**Screening crystals that contain tungsten for a target density**

Which of 12 crystals that contain tungsten reaches a density of 5.69 g/cm³, within 0.20 g/cm³? We compute candidates one by one using PET-MAD-S 1.6 in UPET. Each candidate comes with a known mean atomic mass, as follows:

<table>
<tr><th>candidate</th><th>structure</th><th>mean atomic mass (u)</th></tr>
<tr><td>HfW3Si6Ge2</td><td>Cm</td><td>86.98</td></tr>
<tr><td>Ti2Ru3W</td><td>Cmmm</td><td>97.13</td></tr>
<tr><td>WMoSiC</td><td>Pmm2</td><td>79.97</td></tr>
<tr><td>W2SiGeO8</td><td>C2/m</td><td>49.70</td></tr>
<tr><td>IrWO5</td><td>Amm2</td><td>65.15</td></tr>
<tr><td>TiWSiC</td><td>R3m</td><td>67.95</td></tr>
<tr><td>WPbO5</td><td>Pc</td><td>67.29</td></tr>
<tr><td>TiWGe2</td><td>P4mm</td><td>94.24</td></tr>
<tr><td>W2MoS9</td><td>P-3m1</td><td>62.68</td></tr>
<tr><td>TaNbW2As8</td><td>Cm</td><td>103.41</td></tr>
<tr><td>Ba2WMoO8</td><td>I-4</td><td>56.87</td></tr>
<tr><td>ZrAg2WO6</td><td>R-3</td><td>58.68</td></tr>
</table>

Within crystals that contain tungsten, earlier results show that a higher mean atomic mass mostly means a higher density. The search relies on this rule for these crystals only.

We begin the search at WMoSiC, which yields 10.28 g/cm³.

Above target, so a lower mean atomic mass is next: Ba2WMoO8 (56.87 u) gives 5.62 g/cm³.

That matches 5.69 g/cm³, and the search ends with this crystal after two runs.